**Screening crystals that contain zinc by minimum direct gap**

Among 11 crystals that contain zinc, we look for one with a minimum direct gap of 2.635 eV ± 0.070 eV. Candidates are calculated one by one with revPBE in FLEUR MaX-R8.1. The geometries come from a prior relaxation with PBEsol.

The mean atomic mass of each candidate is already known:

<table>
<tr><th>candidate</th><th>mean atomic mass (u)</th></tr>
<tr><td>ZnCdSe2 (R3m)</td><td>83.93</td></tr>
<tr><td>Zn2TeS (P3m1)</td><td>72.60</td></tr>
<tr><td>ZnCdSn2O6 (R3)</td><td>51.12</td></tr>
<tr><td>ZnO (P4_2/mnm)</td><td>40.69</td></tr>
<tr><td>ZnTe (wurtzite)</td><td>96.49</td></tr>
<tr><td>ZnSe (P4_2/mnm)</td><td>72.18</td></tr>
<tr><td>ZnSe (zinc blende)</td><td>72.18</td></tr>
<tr><td>MgZnO2 (P3m1)</td><td>30.42</td></tr>
<tr><td>Mg3ZnO4 (Pm-3m)</td><td>25.29</td></tr>
<tr><td>MgZn4Se2S3 (R3m)</td><td>53.99</td></tr>
<tr><td>ZnCdTe2 (P3m1)</td><td>108.25</td></tr>
</table>

The choice uses a trend from earlier results for crystals that contain zinc: where the mean atomic mass is higher, the minimum direct gap is mostly smaller. ZnSe (zinc blende) is calculated first and gives 1.471 eV. Since the value is too low, the next candidate has a lower mean atomic mass: MgZnO2, with 30.42 u. Result: 1.900 eV. The result is below the target. A lower mean atomic mass is needed, so Mg3ZnO4 (25.29 u) comes next and gives 3.524 eV. After three runs, the search ends without a match. The results so far and the rule that guided the search put the wanted mean atomic mass between 25.29 u and 30.42 u, but no untried candidate falls in that range. The closest result was that of MgZnO2, at 1.900 eV.